## Required biaxial strain in the (001) plane for a target mean nearest-neighbour distance in LiC (Immm)

This memo tracks a search on LiC (Immm). The biaxial strain in the (001) plane is varied until the mean nearest-neighbour distance is 1.7091 Å within 0.0010 Å. All runs use PET-OMAD-S+D3(BJ) in UPET. The calculations cover -0.8, 0, +0.8 and +1.6 %. No other settings are available.

First run, at 0 %: 1.7017 Å. The last result was too low. The next step follows because stretching a crystal usually moves its atoms apart. It is +0.8 %, which gives 1.7090 Å. This falls within the tolerance, and the search is done.